**On finding a specified elastic constant C11 among crystals of three elements**

Among 8 crystals of three elements, we seek a crystal whose elastic constant C11 equals 28.6 GPa to within 4.0 GPa. Candidates are calculated one after the other with PBE+D3(BJ), using SIESTA.

Values of the mean nearest-neighbour distance are available for every candidate from prior calculations. They are given in the table.

| candidate | structure | mean nearest-neighbour distance (Å) |
|---|---|---|
| BiSbI6 | R3 | 3.06 |
| Al2SbAs | P3m1 | 2.53 |
| ZnHgS2 | P3m1 | 2.40 |
| SiSnC2 | P6_3mc | 1.97 |
| Mg3Ag2S4 | P-43m | 2.54 |
| CdZnS2 | P3m1 | 2.40 |
| Al2AsP | R3m | 2.40 |
| LiAgCl2 | R-3m | 2.61 |

Within crystals of three elements, those with a larger mean nearest-neighbour distance have in earlier results mostly shown a lower elastic constant C11. The next candidate is chosen with this in mind.

The search begins with LiAgCl2. Its elastic constant C11 is 56.9 GPa.

Too high a result calls for a larger mean nearest-neighbour distance. The candidate BiSbI6, at 3.06 Å, gives 28.3 GPa.

This crystal is therefore the one sought, and the search ends.